**Finding the pressure that gives BaScIr6Si4 (P6/mmm) the wanted mean nearest-neighbour distance**

For BaScIr6Si4 (P6/mmm) we search for the pressure that gives a mean nearest-neighbour distance of 2.546 Å within 0.002 Å. Each run is a PET-OMat-S calculation in UPET 0.3.1. The setup allows runs at 0, 3, 6 and 12 GPa and at nothing in between.

At 0 GPa the result is 2.568 Å.

The current result is too high. It helps to recall that pressure usually brings the atoms closer together. Following that, we moved to 3 GPa, with a result of 2.556 Å.

From the last two runs, a straight line predicts the target at roughly 5.5 GPa. The nearest setting on offer is 6 GPa. It yields 2.545 Å.

This is close enough to the target of 2.546 Å, and the search stops after three runs.